We look for the biaxial strain in the (0001) plane that gives HfS2 (CdI2 type) a refractive index of 2.969, within 0.005, using PBE+D3(BJ) calculations in VASP 6.6.1. The available runs cover 0, +0.8, +1.6 and +2.4 % and nothing in between.

The first run, at 0 %, gives 3.006. The search began at one boundary of the settings, where the value proved too high. Moving to the only side left, it tries +1.6 % and finds 2.934. A linear estimate from the last two results points to about +0.82 %. We run the nearest available setting, +0.8 %, and get 2.967. This result falls inside the tolerance, and the search stops here.